Which biaxial strain in the (0001) plane gives RuMo (WC type) the required density

We search for the biaxial strain in the (0001) plane that brings the density of RuMo (WC type) to 11.8 g/cm³ within 0.1 g/cm³, using LDA in VASP. The setup permits calculations at -1.2, 0, +1.2 and +2.4 % and at no other settings.

At 0 %, the first run yields 11.6 g/cm³.

The current result is too low, and stretching a crystal usually lowers its density. The search therefore tries -1.2 % next and obtains 11.8 g/cm³. This lies within the tolerance around the target of 11.8 g/cm³, so the search stops after two runs.